Screening crystals that contain hydrogen for a target density

Goal: among 13 crystals that contain hydrogen, find one with a density of 1.330 g/cm³ within 0.100 g/cm³. The density is computed with r2SCAN+D3(BJ) in the unnamed plane-wave code for one candidate after another. The mean atomic mass is already known for every candidate and is listed below.

| candidate | mean atomic mass (u) |
|---|---|
| H4SeCN2 (P2_12_12) | 15.38 |
| HC4NCl (P-1) | 14.07 |
| HgH4C3NF2 (P-1) | 26.61 |
| H8SeC13 (P2/c) | 11.05 |
| TeH8C13 (P2/c) | 13.26 |
| H5C9SClO (P-1) | 11.57 |
| H25C23NO4 (P-1) | 7.16 |
| H6SeC8 (P2_1) | 12.07 |
| H2C7O6 (P-1) | 12.14 |
| PH2SeC8F3 (P-1) | 17.67 |
| CaMgH4O4 (C2/m) | 13.24 |
| ZnH2O2 (P-3m1) | 19.88 |
| ZnH14C14N2Cl2O (P-1) | 10.66 |

I picked the candidate using earlier results for crystals that contain hydrogen, where the density is mostly higher when the mean atomic mass is higher.

The first candidate is PH2SeC8F3, with a density of 2.315 g/cm³. Above the target, so next comes H2C7O6, whose mean atomic mass is lower at 12.14 u. It gives 1.974 g/cm³. That is too high, so the next candidate should have a lower mean atomic mass. I chose H25C23NO4, whose mean atomic mass is 7.16 u. It gives 1.287 g/cm³. This is the crystal I was looking for, so the search ends here.